One by one, 15 films that contain hafnium are calculated with PBEsol in GPAW, with the goal of finding an electron affinity of 2.6 eV within 0.2 eV.

Earlier calculations provide the band gap for all of the candidates, summarised in the table that follows.

```
candidate        crystal structure                    film  band gap (eV)
CaHfO2F2(11-20)                R3m                   5.5 Å            4.6
MgHf2O5(001)                  Cmcm                  15.5 Å            3.7
ZrHfSe4(100)                 I-4m2                  10.5 Å            0.5
ZrHfS4(010)                 P2_1/c                   9.4 Å            0.7
HfTeO(11-20)                  P3m1                   7.1 Å            1.5
HfTiO4(100)                   P2_1                  14.6 Å            2.3
Y2HfO5(001)                   Cmcm                  10.8 Å            3.2
BaSrHf2O6(100)               I-42m                  11.6 Å            3.7
BaHfAg2O4(010)                C2/m                   5.1 Å            1.0
HfSnS4(100)                   P2_1                  18.6 Å            0.6
HfSiC2(11-20)                  R3m                   9.9 Å            0.8
Hf2In2O7(010)                 C2/m                  13.5 Å            2.6
Hf2TiO6(010)                     –  8 Å, Ti at the surface            2.3
BaHfN2(11-20)                  R3m                   3.6 Å            1.0
BaHfTe3(100)                  Pnma                   4.0 Å            0.3
```

Within films that contain hafnium, earlier results link a larger band gap to a smaller electron affinity in most cases, which offers a guide for the search. The search starts with HfTiO4(100), whose electron affinity is found to be 5.0 eV. Being above the target, this result leads us to CaHfO2F2(11-20), which has a larger band gap of 4.6 eV. The calculation returns 2.6 eV. The search thus ends with this crystal, which matches the target of 2.6 eV within the tolerance. In total it took two runs.